The aim was to find the strain along [0001] under uniaxial stress at which the density of TiVCN (R3m) reached 5.684 g/cm³, within 0.005 g/cm³. This was determined by calculations with PET-OMAD-S in UPET. Runs were possible only at the following settings: -1.2, 0, +1.2 and +2.4 %.

At 0 %, the initial calculation yielded 5.717 g/cm³. The current value was too high, and because stretching a crystal usually lowers its density, the search turned to the side this implied. At +2.4 % the result was 5.654 g/cm³. A linear estimate put the target at approximately +1.3 %. The closest setting that could be used was +1.2 %, where the result was 5.685 g/cm³. This value satisfied the tolerance set for the target, and the search finished after three runs in total.